We sought, among 9 crystals that contain aluminium, one with a band gap of 5.58 eV, within 0.08 eV. The band gap was calculated for one candidate at a time, using HSE06@PBE in GPAW 26.7.0. Each structure had been relaxed with r2SCAN before the present calculations. Known values of the mean atomic mass for all candidates are given in the following table.

| candidate | structure | mean atomic mass (u) |
|---|---|---|
| Al5As4P | Cm | 47 |
| AlN | wurtzite | 20 |
| Al2GaAs2P | P3m1 | 51 |
| AlGa5N6 | R3 | 38 |
| Al2B3Sb5 | C2 | 70 |
| Al8As5P3 | Amm2 | 43 |
| Al2Ga3InP6 | P3m1 | 47 |
| LaAl2Bi5O12 | Cm | 71 |
| MgZrAl2O6 | P4/mmm | 27 |

Guided by earlier results for crystals that contain aluminium, candidates were chosen on the basis that a higher mean atomic mass mostly goes with a smaller band gap among them.

1. For Al5As4P, the first candidate, the calculated band gap is 2.10 eV.
2. With the value below the target, we turned to AlN, whose mean atomic mass is lower at 20 u, giving 5.60 eV.

Since its value matches the target of 5.58 eV within the tolerance, this crystal is the one that was looked for.